Strain along [010] under uniaxial stress required for a target mean nearest-neighbour distance in Y2AlSi2 (Immm)

The question is which strain along [010] under uniaxial stress brings the mean nearest-neighbour distance of Y2AlSi2 (Immm) to 2.6970 Å, within 0.0020 Å. Calculations with PET-OMAD-S in UPET answer it. The available settings are limited to 0, +1.5, +3 and +4.5 %.

Starting at 0 %, the calculation gives 2.6647 Å.

The last result was too low. Given that stretching a crystal usually moves its atoms apart, +3 % is chosen next. It yields 2.6853 Å.

The last two runs, joined by a straight line, put the target near +4.7 %. The run at +4.5 %, the closest setting available, gives 2.6974 Å.

This meets the target. Result: +4.5 %, 2.6974 Å, after three runs.

The table gives every run in chronological order.

```
strain (%)  mean nearest-neighbour distance (Å)
0                                        2.6647
3                                        2.6853
4.5                                      2.6974
```